Among 11 crystals that contain tellurium, I looked for one with an effective electron mass of 0.19 mₑ, give or take 0.02 mₑ. Each candidate was calculated separately with GLLB-SC in GPAW. For the geometries, I used structures that had already been relaxed with PBEsol, a different method.

The table below lists the band gap of each candidate, as known from earlier calculations.

| candidate | band gap (eV) |
|---|---|
| Mg3Te2S (I-4m2) | 4.2 |
| Ba3PbTe4 (Pm-3m) | 2.4 |
| Ba3Te2Se (P3m1) | 3.4 |
| Mg2TeSe (Cm) | 4.1 |
| MgZnHgTe3 (C222_1) | 1.7 |
| MgZn5Te6 (P3m1) | 2.2 |
| Cd6Te5Se (Cm) | 1.3 |
| MgZn5Te3S3 (P3m1) | 1.1 |
| MgZnTeSe (R3m) | 2.9 |
| ZnCdSiTe4 (Aem2) | 2.4 |
| Zn3Te2Se (I-4m2) | 1.9 |

The earlier results for crystals that contain tellurium point to a trend: a larger band gap mostly goes along with a larger effective electron mass. That's what guides the choice here.

The first candidate is MgZn5Te6, and its effective electron mass comes out at 0.12 mₑ. Since the result is below the target, I picked a crystal with a larger band gap, Ba3PbTe4 with 2.4 eV, and got 0.20 mₑ. This crystal fits 0.19 mₑ, which means the search is over after two runs.